Which of the crystals that contain oxygen has the wanted electronic permittivity

Which of 16 crystals that contain oxygen has an electronic permittivity of 3.429, within 0.100? The electronic permittivity is calculated for one candidate at a time, with PBEsol in the unnamed code.

The minimum direct gap of each candidate is known from earlier calculations. The table below lists them.

```
candidate         structure  minimum direct gap (eV)
ZnAlGaO4                R3m                    1.900
SiO2                 P3_221                    6.013
LaAlO3                 R-3c                    3.967
SiGeO4               I4_1md                    3.016
AlAgO2             P6_3/mmc                    2.615
SrTiO3               I4/mcm                    1.977
SiO2                 rutile                    5.354
HgO                  P3_221                    1.559
BaSO4                  Cmcm                    5.797
SiPbO3     cubic perovskite                    3.100
BaTiO3                 P4mm                    2.219
ScAlGa2O6              C2/m                    1.810
LiTaO3                  R3c                    3.818
BaTiO3                 Amm2                    2.455
CaZnC2O6                R-3                    4.993
ThZrTiO6                 Cm                    3.385
```

Among crystals that contain oxygen, a larger minimum direct gap mostly goes with a lower electronic permittivity. This is known from earlier results. The search uses it to pick candidates. Candidate 1 is SiPbO3. The calculated electronic permittivity is 6.043. Too high. So the next pick has a larger minimum direct gap. SiO2 (P3_221), with 6.013 eV, gives 2.496. Linear estimate: minimum direct gap about 5.247 eV. Closest left: SiO2 (rutile), at 5.354 eV. Value: 3.485. This is the crystal the search was for. The search ends.